Task: among 14 crystals of space group P-3m1, find one with a density of 9.711 g/cm³ ± 0.400 g/cm³. Candidates are calculated one by one with PET-OMat-S in UPET 0.3.1.

Known mean atomic masses of the candidates:

| candidate | mean atomic mass (u) |
|---|---|
| InAuSn2 | 137.30 |
| AlSb2P3 | 60.57 |
| CaMn3Te4 | 89.41 |
| Ta5VC6 | 85.65 |
| CoCu2 | 62.01 |
| Al6Co2AgIr3 | 80.36 |
| Cu2AuBi3 | 158.50 |
| CoNi2Si6 | 38.31 |
| CuAu2Pd3Sn6 | 124.08 |
| CsInMo2O8 | 47.30 |
| Na2PdC2 | 35.28 |
| MgAl2Si2 | 26.89 |
| Ba4HgSnS6 | 88.42 |
| IrRu | 146.64 |

Previous results show that, for crystals of space group P-3m1, the mean atomic masses and densities mostly rise together: a higher mean atomic mass goes with a higher density. The choice was made accordingly. The first candidate is Ba4HgSnS6. Its density comes out as 4.894 g/cm³. Since the result is too low, IrRu follows, its mean atomic mass being higher at 146.64 u. It gives 17.207 g/cm³. The target corresponds, by a straight line through the two latest results, to a mean atomic mass of about 111.20 u. CuAu2Pd3Sn6 is closest at 124.08 u. It gives 9.634 g/cm³. This result meets the target of 9.711 g/cm³, so the crystal sought has been found, after three runs.